Using tblite and GFN1-xTB, we look for the strain along [1-100] under uniaxial stress at which the calculated mean nearest-neighbour distance of GaIn3P4 (P3m1) equals 2.522 Å, allowing a deviation of 0.001 Å. Keep in mind that runs are available only at -1, 0, +1 and +2 %, so the answer has to be one of these values.

A first run at 0 % gives a value of 2.527 Å. Our current result is too high, and we know that stretching a crystal usually moves its atoms apart. This tells us which side of the range to search, and the next run, with -1 %, gives 2.522 Å. The result is within the accepted tolerance, so we can stop.